Problem: for AlGaIn2S6 (P-6m2), which pressure brings the density to 4.15 g/cm³ within 0.01 g/cm³? Each trial is a MACE-MPA-0 calculation in MACE. The available settings are limited to 0, 1, 2 and 3 GPa.

Start at 3 GPa: the result is 4.20 g/cm³.

Because pressure raises the density, a result that is too high calls for 2 GPa next. It gives 4.15 g/cm³. This matches 4.15 g/cm³ within the tolerance, which ends the search.